The search described below seeks the biaxial strain in the (001) plane at which KF (rock salt) has a maximum zone-centre phonon frequency without LO shift of 170.1 cm⁻¹, within 0.9 cm⁻¹, with every run done with MACE-MPA-0 in MACE 0.3.16. Runs are available at 0, +0.8, +1.6 and +2.4 % and at no other settings, which means the setting in question can only be one of these.

The initial run is made at 0 % and gives 164.8 cm⁻¹.

With the first run placed at an extreme setting and its result too low, the remaining choices all lay on one side of it. The search therefore continued with +1.6 %, and the result there was 176.5 cm⁻¹.

A straight line through the last two runs reaches the target at about +0.72 %, so the nearest available setting, +0.8 %, is taken next and gives 170.7 cm⁻¹.

This lies within the tolerance, so the search ends here after three runs.

Taken together, the runs described above are summarized below in the order of their execution.

| strain (%) | max. phonon at Γ, no LO shift (cm⁻¹) |
|---|---|
| 0 | 164.8 |
| 1.6 | 176.5 |
| 0.8 | 170.7 |